The task is to find the biaxial strain in the (001) plane that brings the band gap of Al4SbAs2P (Pm) to 1.168 eV, within 0.020 eV. Each run uses HSE06@PBE in GPAW 26.7.0. The geometries rest on a prior relaxation with PBEsol, a different method from the one used for the values. Only the settings -3, -2, -1 and 0 % are available for this search.

Starting at 0 %, the calculation gives 1.232 eV. The first result, from a setting at the end of the range, lies above the target. The remaining settings all lie on one side, and the search picks -2 % from them. This run returns 0.988 eV. The target lies between the results at -2 % and 0 %, so the next run uses -1 %, which lies between them. It gives 1.120 eV. No available setting meets the target of 1.168 eV. It lies between the results for the neighbouring settings -1 % and 0 %, neither of which comes close enough. The nearer one, -1 %, gives 1.120 eV, and linear interpolation places the target near -0.6 %.